**Finding a target ionisation energy in films that contain germanium**

Which of 10 films that contain germanium has an ionisation energy of 4.1 eV, within 0.1 eV? We calculate the ionisation energy one candidate at a time with PBEsol in VASP. Geometries were taken from an earlier relaxation with LDA. For each candidate, the band gap is known from earlier calculations:

| candidate | crystal structure | film | band gap (eV) |
|---|---|---|---|
| GeTe(100) | – | 12 Å, Ge at the surface | 0.353 |
| Si2Ge3Sn(11-20) | P3m1 | 8.0 Å, H-capped | 1.091 |
| Si3Ge(100) | C2/m | 12.6 Å, H-capped | 0.725 |
| GeO2(101) | – | 7 Å, O at the surface | 1.216 |
| SiGeO4(100) | Pmn2_1 | 5.5 Å | 3.032 |
| Ge3Se2O4(101) | – | 7 Å, Se at the surface | 0.676 |
| Cs2GeCl6(111) | – | 11 Å, Cs at the surface | 2.274 |
| CsLiGeCl6(111) | – | 11 Å, Li at the surface | 1.930 |
| CsAgGeCl6(111) | – | 11 Å, Ag at the surface | 1.532 |
| Ge3S2O4(101) | – | 7 Å, S at the surface | 1.124 |

Earlier results for films that contain germanium show that a larger band gap mostly goes with a higher ionisation energy. This guides the choice.

The first candidate is Ge3Se2O4(101). Its ionisation energy comes out as 5.2 eV. Too high. Next is GeTe(100), whose band gap is smaller, at 0.353 eV. The result is 4.1 eV. That matches 4.1 eV. The search ends after two runs.